**Finding the share of Ga replaced by In that gives GaAs (zinc blende) a chosen lattice parameter a**

We want the share of Ga replaced by In that brings the lattice parameter a of GaAs (zinc blende) to 5.878 Å, to within 0.020 Å. Calculations with PBE in GPAW are used to find it. In this workflow the setting can take the values 0, 25, 50, 75 and 100 % and nothing in between.

A first run at 75 % yields 6.074 Å. The result lies above the target. A second run at 25 % is needed to find the direction, and it gives 5.874 Å. With that, the target is reached within the tolerance and the workflow stops.